The target is a defect formation energy of 2.83 eV within 0.10 eV. Candidates are 10 point defects in crystals that contain aluminium, calculated successively with PBEsol in GPAW. Previously calculated maximum shifts of a host atom of the candidates are given below.

| candidate | crystal structure | defect | max. shift of a host atom (Å) |
|---|---|---|---|
| Al2Ga | C2/m | Ga vacancy, cell of 35 atoms | 0.10 |
| AlGaSbAs | R3m | Al vacancy, cell of 27 atoms | 0.45 |
| HfAl3 | I4/mmm | Hf vacancy, cell of 31 atoms | 0.12 |
| InAlN2 | R-3m | In-on-Al antisite, cell of 28 atoms | 0.12 |
| Al2AsP | P-4m2 | As vacancy, cell of 31 atoms | 0.39 |
| Al5As4P | I-4 | As-on-Al antisite (next to 3 As and 1 P), cell of 30 atoms | 0.15 |
| AlGa4As5 | I-4 | Al-on-Ga antisite, cell of 30 atoms | 0.01 |
| AlAs | Cmc2_1 | Al vacancy, −1% biaxial strain in the (10-10) plane, cell of 31 atoms | 0.30 |
| AlGaIn2As4 | R3m | Al-on-As antisite (next to 1 Ga and 3 In), cell of 32 atoms | 0.09 |
| AlB3P4 | P-43m | P interstitial, cell of 33 atoms | 1.65 |

Earlier results show that point defects in crystals that contain aluminium with a larger maximum shift of a host atom mostly have a higher defect formation energy. The selection follows this trend.

First, the Al vacancy in AlAs is calculated: 3.98 eV. To lower the result, the next candidate has a smaller maximum shift of a host atom: the Al-on-Ga antisite in AlGa4As5 at 0.01 Å, yielding -0.23 eV. Linear estimation suggests a maximum shift of a host atom of about 0.22 Å. Among those left, the As-on-Al antisite in Al5As4P (0.15 Å) is closest, with a result of 2.31 eV. The search ends without a match. The results so far and the guiding rule place the wanted maximum shift of a host atom between 0.15 Å and 0.30 Å, but no untried candidate falls in this interval. The closest result is that of the As-on-Al antisite in Al5As4P, at 2.31 eV.